This report tracks a search: we vary the share of Si replaced by Ge for Si (diamond) until its volume per atom reaches 21.5 Å³ within 0.1 Å³, calculating with LDA in CP2K. At present the workflow accepts just the settings 0, 12.5, 62.5, 87.5 and 100 %.

We begin with a run at 0 %, which gives 19.6 Å³. Because the first run starts at the end of the available range and falls short of the target, the search continues only on the remaining side. Setting 62.5 % follows and yields 20.9 Å³. A straight line through the last two runs reaches the target at about 91 %. The nearest available setting is 87.5 %, and it gives 21.5 Å³. The result matches 21.5 Å³ within the tolerance, and the search stops after three runs.